## Tuning the ionisation energy of Al2SbAs (R3m) by thickness of a film with (11-20) faces

The ionisation energy of Al2SbAs (R3m) should come to 5.751 eV, within 0.020 eV. The thickness of a film with (11-20) faces that achieves this is sought with HSE06@PBE in GPAW 26.7.0. Geometries were taken from PBE relaxations done before these calculations. Runs are possible only at 4.2, 6.3, 8.5 and 10.6 Å.

The first run, at 6.3 Å, gives 5.390 eV. Below target. A second run at 4.2 Å is needed to see the direction, and it gives 5.742 eV. That is within the tolerance of the target, so the search ends.